Among 11 crystals of 5 elements, an effective hole mass of 1.906 mₑ, within 0.030 mₑ, is sought. Each candidate is calculated in turn with PBE in GPAW. Values of the band gap, taken from earlier calculations, are listed for all candidates.

\begin{tabular}{lr}
\hline
candidate & band gap (eV) \\
\hline
ZnCd3Te2SeS (Cm) & 0.50 \\
ScAlGaInS6 (R3) & 1.60 \\
Y3ZnTlAs3P (R3m) & 0.98 \\
BaZrHfSnO6 (R3m) & 3.05 \\
YTaNbAlO8 (P2) & 3.38 \\
Sc2GaInCd2C4 (I-42m) & 0.39 \\
TaCu2AgTe2S2 (P2) & 1.32 \\
Zr2HfSnPb4O12 (I4mm) & 2.26 \\
LaMgTlMoO6 (F-43m) & 1.11 \\
CsRbScInF6 (F-43m) & 4.05 \\
SrCaHfGeO6 (F-43m) & 4.18 \\
\hline
\end{tabular}

Among crystals of 5 elements, those with a larger band gap have mostly had a larger effective hole mass in earlier results, and the search uses this. For Sc2GaInCd2C4, the first candidate, the effective hole mass is 0.992 mₑ. The value falls short of the target, so the next candidate has a larger band gap. YTaNbAlO8, at 3.38 eV, gives 1.889 mₑ. That is close enough to the target, and this crystal is the one looked for.